Question: which of 10 crystals that contain indium has an elastic constant C33 of 92.8 GPa, within 7.0 GPa? We calculate the elastic constant C33 one candidate at a time, using SevenNet-l3i5+D3(BJ) in SevenNet 0.13.0. We already have mean nearest-neighbour distances for all candidates from earlier calculations. They are listed below.

| candidate | mean nearest-neighbour distance (Å) |
|---|---|
| Na2InH4IO4 (P4/nmm) | 1.45 |
| YGaIn4N6 (P3) | 2.09 |
| ScInO3 (R3c) | 2.08 |
| InBN2 (P-4m2) | 1.78 |
| AlIn3O6 (R3) | 2.00 |
| Sc3InO6 (R3) | 2.07 |
| GaIn3Te2Se2 (P3m1) | 2.70 |
| Al2In3As3P2 (R3m) | 2.47 |
| In2AsP (P-4m2) | 2.59 |
| In5AsP4 (R3m) | 2.56 |

In earlier results for crystals that contain indium, candidates whose mean nearest-neighbour distance is larger mostly have an elastic constant C33 that is lower. We rely on this when choosing.

1. The search begins with InBN2, which gives 359.2 GPa.
2. Too high. We move to a larger mean nearest-neighbour distance and try GaIn3Te2Se2 (2.70 Å). The result is 26.7 GPa.
3. Drawing a straight line through the last two results gives a mean nearest-neighbour distance of about 2.52 Å. We pick In5AsP4, whose mean nearest-neighbour distance of 2.56 Å is closest. It gives 114.4 GPa.
4. From a linear estimate, the target sits at a mean nearest-neighbour distance of about 2.59 Å. In2AsP (2.59 Å) is the closest candidate left. We get 90.7 GPa.

This is the crystal the search was after. It took four runs to find it.